Which of these 13 crystals that contain sulfur comes to a mean nearest-neighbour distance of 2.64 Å within 0.03 Å? Candidates are taken one at a time, with PBE calculations in Quantum ESPRESSO. Below, for each candidate, is its mean atomic mass, which is known beforehand.

\begin{tabular}{lr}
\hline
candidate & mean atomic mass (u) \\
\hline
Sn2Pb3S5 (C2/m) & 101.9 \\
Zn5Se2S3 (R3m) & 58.1 \\
Cs2TaAgS4 (Fddd) & 85.4 \\
Ba3CaS4 (Pm-3m) & 72.5 \\
Ba3SiS (Pm-3m) & 94.4 \\
Zn3CdSe2S2 (Fmm2) & 66.3 \\
MgZnSeS (Pmm2) & 50.2 \\
Hg2SeS (P-4m2) & 128.1 \\
KLuTeS (R3m) & 93.4 \\
AlGaCu2S4 (I-4) & 44.0 \\
Cu4SO (P-43m) & 50.4 \\
ZnCd2Se2S (Cm) & 80.0 \\
Mg3CdS4 (P3m1) & 39.2 \\
\hline
\end{tabular}

As a guide: in earlier results for crystals that contain sulfur, a higher mean atomic mass usually came with a larger mean nearest-neighbour distance.

1. A first run on Mg3CdS4 returns a mean nearest-neighbour distance of 2.48 Å.
2. The value falls short, so we pick MgZnSeS, with a higher mean atomic mass of 50.2 u. Result: 2.43 Å.
3. Against expectation, MgZnSeS lands further from the target. Mean atomic mass is evidently not the only factor, and the search continues. As the result is below the target, the next candidate should have a higher mean atomic mass. Zn3CdSe2S2, at 66.3 u, comes out at 2.42 Å.
4. The result for Zn3CdSe2S2 moved away from the target, against the rule of thumb, so mean atomic mass is not all that counts. The search goes on. Since that is too low, ZnCd2Se2S is run next for its higher mean atomic mass (80.0 u). It gives 2.47 Å.
5. By a linear estimate the target sits at a mean atomic mass of about 126.6 u, so the next candidate is Hg2SeS, with 128.1 u, the nearest of those left. Result: 2.63 Å.

This is within tolerance, so the answer is Hg2SeS, with 2.63 Å against a target of 2.64 Å. In all, five runs were needed.